The band gap of ZnTe (zinc blende) is to reach 2.055 eV, within 0.008 eV, by a suitable choice of biaxial strain in the (111) plane. Calculations with HSE06@PBE in GPAW 26.7.0 find it. Before these calculations, the crystal structures were relaxed with PBEsol. The available settings are limited to -0.5, 0, +0.5 and +1 %.

A first run at 0 % yields 2.213 eV. The value is above the target, but one point gives no direction. A second run at −0.5 % gives 2.224 eV. Wrong direction. Going to +0.5 %, on the other side, gives 2.136 eV. By a straight line through the last two runs, the target lies at about +1.42 %. Running +1 %, the closest available, yields 2.059 eV. This is within the tolerance, and the search stops here, after four runs.

For reference, all runs of this exercise are tabulated below in the order performed.

| strain (%) | band gap (eV) |
|---|---|
| 0 | 2.213 |
| −0.5 | 2.224 |
| 0.5 | 2.136 |
| 1 | 2.059 |